**Crystals of space group P2/m with a target lattice parameter b: a computational search**

The aim is to find, among 11 crystals of space group P2/m, a crystal whose lattice parameter b equals 3.2355 Å to within 0.0200 Å. Candidates are evaluated successively by rVV10 calculations with VASP. The mean atomic mass of each candidate, already known, is listed below.

```
candidate  mean atomic mass (u)
ZrTiSe4                   75.83
TiFeTe4                  102.35
WMo3                     117.92
TiPtSe4                   93.14
PtMoSe4                  101.15
FeNiH4O4                  18.26
FePtH4O4                  31.90
HfPtSe2S2                 99.27
VSnAs2Cl2                 65.07
TiSnSe4                   80.41
NbPtSe4                  100.64
```

Within crystals of space group P2/m, a higher mean atomic mass has mostly been found together with a larger lattice parameter b in previous results, and this observation informs which candidate is examined next.

Calculation of the lattice parameter b of FePtH4O4, the first candidate, gives 3.3865 Å.

The result being too high, the search proceeds to FeNiH4O4, whose mean atomic mass of 18.26 u is lower. It returns 3.2276 Å.

This identifies the crystal sought, and no further candidates need to be examined.